Out of 12 crystals of space group Pmm2, which one has a Debye temperature of 833 K, to within 30 K? I calculated the candidates one by one with PET-OMat-S in UPET 0.3.1.

The table below lists the mean nearest-neighbour distance of each candidate, as known from earlier calculations.

| candidate | mean nearest-neighbour distance (Å) |
|---|---|
| Co4Ni5Cu3 | 2.4784 |
| Mg2Zn2Te3S | 2.5719 |
| AlInAsP | 2.4754 |
| AlCoNiPt | 2.5537 |
| In4SbAs3 | 2.7050 |
| In4Sb2PN | 2.5707 |
| In2Ni3Cu3 | 2.5763 |
| VCrN2 | 2.0310 |
| AlGaIn2As2P2 | 2.4794 |
| Ni3Pd2PtRu2 | 2.6153 |
| NiCuPdSn | 2.6909 |
| Co3Ni2Pt3 | 2.5697 |

Earlier results show that, for crystals of space group Pmm2, those with a larger mean nearest-neighbour distance mostly have a lower Debye temperature. The choice of candidates follows this.

Starting with NiCuPdSn, the calculated Debye temperature is 264 K.

Since the result is too low, I moved to a crystal with a smaller mean nearest-neighbour distance, namely VCrN2 (2.0310 Å), which gives 999 K.

The value is above the target. A crystal with a larger mean nearest-neighbour distance is needed, so I took AlInAsP (mean nearest-neighbour distance of 2.4754 Å), and it gives 327 K.

To sum up the three runs: the results and the search rule point to a mean nearest-neighbour distance somewhere between 2.0310 Å and 2.4754 Å for the crystal we want. Looking through the candidates not yet tried, none has a mean nearest-neighbour distance in that interval. The best result so far remains 999 K, for VCrN2.